Worked example: searching crystals that contain aluminium for a given effective hole mass

We are given 9 crystals that contain aluminium and need one with an effective hole mass of 1.901 mₑ, to within 0.080 mₑ. Candidates are calculated one by one using revTPSS in VASP 6.6.1. From earlier calculations we already have the band gap for every candidate:

\begin{tabular}{lrr}
\hline
candidate & structure & band gap (eV) \\
\hline
Al3Ga3WO12 & R3 & 3.02 \\
Al4SbAs2P & R3m & 0.42 \\
GaAlSb2 & R3m & 0.59 \\
ScAlGa2O6 & R3 & 3.67 \\
Al3InO6 & R3 & 3.58 \\
InAlSb2 & P-4m2 & 0.71 \\
Y2AlIn3N6 & Cm & 0.42 \\
AlN & zinc blende & 3.22 \\
BaHfAl2O6 & I-42m & 3.38 \\
\hline
\end{tabular}

Among crystals that contain aluminium, earlier results show that the effective hole mass is mostly larger where the band gap is larger. This rule guides the search. We begin with AlN and obtain 0.636 mₑ. To bring the value up, the next candidate has a larger band gap: ScAlGa2O6 (3.67 eV). It returns 2.051 mₑ. Drawing a straight line through the last two points suggests a band gap of roughly 3.62 eV. We take Al3InO6, with 3.58 eV, and obtain 2.002 mₑ. To bring the value down, BaHfAl2O6 is calculated (band gap 3.38 eV, smaller): 0.943 mₑ. Here the search ends without a result. By the rule that guided it and the outcome of the four runs, the wanted band gap lies between 3.38 eV and 3.58 eV. Since none of the untried candidates falls in that interval, there is nothing left to compute. The closest value obtained was 2.002 mₑ, for Al3InO6.